For WS2 (P6_3/mmc), the biaxial strain in the (0001) plane is varied until the in-plane stress comes to -3.57 GPa within 0.70 GPa. Method: PBE+D3(BJ), program: the unnamed code. Runs are possible only at the following settings: -2.4, -1.2, +1.2 and +2.4 %.

A first run at +2.4 % gives 6.64 GPa. The value so far is too high. Since more stretching needs more tensile stress, the next setting was taken on the side this indicates: -1.2 %, which gave -3.80 GPa. The value is within the tolerance, and the search was stopped here, after two runs. The interpolated setting for -3.57 GPa is about -1.12 %.